**Mg2CdO3 (Immm): finding the biaxial strain in the (001) plane that gives a chosen band gap**

The task is to find the biaxial strain in the (001) plane that gives Mg2CdO3 (Immm) a band gap of 1.84 eV, to within 0.01 eV. The band gap is calculated with PBE in Quantum ESPRESSO. The calculations start from structures relaxed with another method, PBEsol. The available runs are limited to -3, -1.5, 0, +1.5 and +3 %.

The first run, at 0 %, gives 1.77 eV.

The value falls short of the target. To learn the direction, we try −1.5 %, which gives 1.83 eV.

With this result the target is met within the tolerance. In total the search took two runs.